# A search among crystals that contain antimony for a chosen estimated Vickers hardness

Using GFN1-xTB in tblite 0.8.0, we calculate the estimated Vickers hardness of 10 crystals that contain antimony one by one until a value of 3.94 GPa, within 0.04 GPa, is found.

The following table gives the bulk modulus for each candidate. All values come from earlier calculations.

```
candidate,bulk modulus (GPa)
B4SbP3 (Amm2),149
AlGa3SbAs2P (Cm),61
Ga5SbAs3P (R3m),59
Ga5SbAs4 (Imm2),56
Al2Ga2SbAsP2 (P-4),64
Al4SbP3 (Amm2),72
Ga4SbAs3 (P6_3mc),57
Al4SbAsP2 (Pmm2),69
Ga4SbAs3 (Amm2),56
Ga4SbP3 (Amm2),65
```

Among crystals that contain antimony, a higher bulk modulus mostly goes with a higher estimated Vickers hardness, as earlier results show. This tells us which candidates to try first. Starting with Ga4SbP3, we obtain an estimated Vickers hardness of 5.01 GPa. Since the value is too high, we choose Ga5SbAs3P, which has a lower bulk modulus of 59 GPa. The calculation yields 3.92 GPa. This crystal therefore meets the target of 3.94 GPa within the tolerance, and the search ends after two runs.